The question for Mg2SnBr6 (single layer) is at which biaxial strain in its plane its mean nearest-neighbour distance reaches 2.7482 Å, within 0.0010 Å. We answer it with PET-OMat-S calculations in UPET 0.3.1. Runs exist for -1.6, -0.8, 0, +0.8 and +1.6 % and for no other settings, so the question has to be answered on this grid.

We start at 0 % and obtain 2.7374 Å.
Our current result is too low. We know from physics that stretching a crystal usually moves its atoms apart. This points to +1.6 % as the next setting, and the calculation gives 2.7479 Å.
This agrees with the target within the tolerance, which concludes the search.